Task: find which of 14 crystals of four elements had an effective electron mass of 1.751 mₑ, within 0.060 mₑ. The effective electron mass was calculated with r2SCAN in Quantum ESPRESSO, one candidate at a time. The crystal structures had been relaxed with PBE before these calculations. Earlier calculations had given the band gap for every candidate. These values are listed below.

| candidate | structure | band gap (eV) |
|---|---|---|
| Zn2CdHgS4 | P3m1 | 0.94 |
| Li2HIO | Pnma | 4.89 |
| Cu3AgSO | R3m | 1.22 |
| MgZn2CdS4 | P3m1 | 2.03 |
| LaYAl2O6 | R32 | 5.28 |
| Ba2LiAgF6 | Fm-3m | 3.29 |
| Sr2H2BrCl | P4mm | 4.62 |
| LaMg2TaO6 | C2/m | 3.44 |
| CaMgZnN2 | P2/c | 1.64 |
| Na7AgB4O10 | P1 | 3.17 |
| SrMgZnN2 | P2/c | 1.41 |
| Ba2SrTi3O9 | P4mm | 2.32 |
| YScB2O6 | R-3 | 5.18 |
| BaCaZr2O6 | P4/mmm | 3.81 |

For crystals of four elements, earlier results showed band gap and effective electron mass rising together: where the band gap was larger, the effective electron mass was mostly larger as well. The candidates were chosen accordingly.

The search began with Zn2CdHgS4. Result: 0.128 mₑ. Too low, so a crystal with a larger band gap was taken next: LaYAl2O6 (band gap 5.28 eV). It gave 1.777 mₑ. The search ended with LaYAl2O6, whose result of 1.777 mₑ met the target. Total: two runs.